The goal is a formation energy of -0.689 eV/atom, within 0.090 eV/atom, and the candidates are 13 crystals of four elements. Calculations with PBEsol in VASP 6.6.1 are done for one candidate at a time. Previous calculations provide the mean nearest-neighbour distance for all candidates, summarised here.

```
candidate    structure  mean nearest-neighbour distance (Å)
CrFeSiGe          P2_1                                 2.31
LaSc5GaN7           Cm                                 2.15
LiScTeS           Pmm2                                 2.50
Sr2TiPbO6         I4/m                                 2.10
Ti2TaPd3Ge3       Amm2                                 2.54
Al2In3As3P2        R3m                                 2.49
Zn3CdSe3S          R3m                                 2.41
Ca3MgOF6        Pmn2_1                                 2.13
KP2HO6             R32                                 1.80
AlGaIn2O6         Imm2                                 1.86
ZnAl2SnO6        P-6m2                                 1.95
LiNdMgHg         F-43m                                 3.12
Ta2CrW3C6           Cm                                 2.16
```

In earlier results for crystals of four elements, the mean nearest-neighbour distance and the formation energy mostly rise together, so that a larger mean nearest-neighbour distance tends to mean a higher formation energy. The candidates are picked with this in mind.

We start with LiNdMgHg, which gives -0.225 eV/atom. The result is above the target. We therefore move to a crystal with a smaller mean nearest-neighbour distance, namely LiScTeS (2.50 Å), which gives -1.330 eV/atom. That is too low. A candidate with a larger mean nearest-neighbour distance is needed, so Ti2TaPd3Ge3 (2.54 Å) comes next and gives -0.644 eV/atom. That value is close enough to -0.689 eV/atom, so this crystal is the one sought, found after three runs.